Which biaxial strain in the (001) plane brings the volume per atom of SrTe (rock salt) to 37.561 Å³, give or take 0.100 Å³? The answer comes from MACE-MPA-0 calculations in MACE. No values are stored for settings other than -1.6, -0.8, 0, +0.8 and +1.6 %.

First, at 0 %: 37.868 Å³. The value so far is too high. Since stretching a crystal usually gives it more volume, the next run uses −1.6 %, which gives 36.854 Å³. Following a straight line through the last two points, the target should be reached near −0.48 %. At −0.8 %, the closest available setting, the result is 37.360 Å³. Between −0.8 % and 0 %, two neighbouring settings, the results bracket 37.561 Å³, but neither is within the tolerance. −0.8 % is the nearer of the pair and gives 37.360 Å³. Drawing a straight line between the two results suggests that the target would be reached at about −0.48 %.